# Finding the biaxial strain in the (001) plane that gives AlP (zinc blende) a chosen mean nearest-neighbour distance

Problem: find the biaxial strain in the (001) plane for which the calculated mean nearest-neighbour distance of AlP (zinc blende) lies within 0.0008 Å of 2.4119 Å. Method: GFN1-xTB, in tblite. Only the following settings are available for runs: -1, -0.5, 0, +0.5 and +1 %.

We begin at 0 % and obtain 2.4082 Å. The value so far is too low. Since stretching a crystal usually moves its atoms apart, the next setting should be +1 %. The run at +1 % gives 2.4163 Å. If the value changes linearly, the target lies at about +0.46 %. So we take +0.5 %, the nearest setting, and find 2.4121 Å. We can stop here: at +0.5 % the value is 2.4121 Å, close enough to the target of 2.4119 Å.